We want the share of Cl replaced by F at which NaCl (rock salt) has a bulk modulus of 48 GPa. A deviation of up to 1 GPa is acceptable. The calculations use PBEsol in Quantum ESPRESSO 7.5. Runs are possible only at the settings 0, 25, 50, 75 and 100 %.

Start with a run at 75 %. This gives 37 GPa. We are below the target. To find the direction, we make a second run at 50 %. It yields 32 GPa. The value moved away from the target. So the next run is at 100 %, in the opposite direction. The result is 49 GPa. At 100 % we obtain 49 GPa. This lies within the tolerance, so the answer is 100 %. The search used three runs.

All runs from this exercise are collected in the following table. The order is the order of calculation.

```
share replaced (%)  bulk modulus (GPa)
75                                  37
50                                  32
100                                 49
```